**Share of Hg replaced by Zn needed for a target bulk modulus in HgSe (zinc blende)**

Goal: find the share of Hg replaced by Zn at which HgSe (zinc blende) has a bulk modulus of 61.45 GPa, within 0.80 GPa. We use LDA calculations in GPAW. Values are available at 0, 25, 50, 75 and 100 %. Other settings have no entries.

The first run, at 100 %, gives 72.89 GPa. The first run used a setting at one end of the range. Its result was too high. Only settings on one side are left. The next run uses 75 % and gives 68.57 GPa. A straight line through the last two runs reaches the target at about 34 %. The nearest available setting is 25 %. It gives 61.06 GPa. That is within the tolerance. In total the search took three runs.